**Among crystals of space group C2/m, a crystal with the wanted density**

The task is to find, among 14 crystals of space group C2/m, a crystal whose density lies within 0.30 g/cm³ of 6.06 g/cm³. Candidates are calculated one after the other with PBE in VASP 6.6.1.

The table below gives the known mean atomic mass of each candidate.

| candidate | mean atomic mass (u) |
|---|---|
| Y2Cl3 | 56.83 |
| ZrTa4C5 | 87.51 |
| In2Au3Sn | 156.54 |
| InAg7O4 | 77.83 |
| Cd2Ni3Sn2 | 91.19 |
| SiGe2 | 57.78 |
| AlCo2CuO4 | 34.05 |
| ZrHfW2S8 | 74.49 |
| Sc2BN3 | 23.79 |
| Sr2InSbN4 | 58.48 |
| Ba2SnPbO6 | 69.66 |
| Cd8Ni3Ir3 | 118.00 |
| CoRu | 80.00 |
| Zr4HfNb2N7 | 59.09 |

Earlier results for crystals of space group C2/m show that those with a higher mean atomic mass mostly have a higher density. This guides the choice of the next candidate.

SiGe2 is calculated first. Its density is 4.26 g/cm³.

The result is too low. Turning to a higher mean atomic mass, the next candidate is InAg7O4 (77.83 u), which gives 6.70 g/cm³.

The last two results, joined by a straight line, point to a mean atomic mass of about 72.57 u. Running ZrHfW2S8 (74.49 u), the nearest remaining, gives 6.04 g/cm³.

This crystal is the one that was looked for, and the search ends after three runs.